The biaxial strain in the (001) plane at which W3Mo (Fm-3m) reaches a chosen mean nearest-neighbour distance

The mean nearest-neighbour distance of W3Mo (Fm-3m) depends on the biaxial strain in the (001) plane, and the task is to find the setting at which it equals 2.7424 Å within 0.0020 Å. All calculations use optB88-vdW in CP2K 2026.2. Runs can be carried out only at -2, -1, 0, +1 and +2 %, so the answer has to be found among these settings.

At 0 %, the first run gives a value of 2.7497 Å.

Stretching a crystal usually moves its atoms apart, as is known from physics. With the current value too high, this fixes the side on which the next setting lies, and -1 % was therefore run. Its result was 2.7384 Å. Since the target of 2.7424 Å falls between the results for -1 % and 0 %, and these are neighbouring settings, no setting in between is available to try. Neither result is within the tolerance, so the search stops here. The better of the two is -1 %, with 2.7384 Å, and interpolating linearly gives about -0.6 % as the point where the target would be met.